We determine the share of Ni replaced by Pd at which the volume per atom of ScNiSb (half-Heusler) reaches 20.140 Å³, within 0.100 Å³, using PBEsol calculations in Quantum ESPRESSO 7.5. Calculations are available only at 0, 25, 50, 75 and 100 %.

We begin at 50 %, which gives 19.530 Å³. With the value too low and only one point available, the direction is unclear. A second run at 100 % gives 20.736 Å³. The linear estimate from the last two runs places the target near 75 %. We run at 75 %, the closest available setting, and obtain 20.134 Å³. The result meets the target of 20.140 Å³ within the tolerance, ending the search after three runs.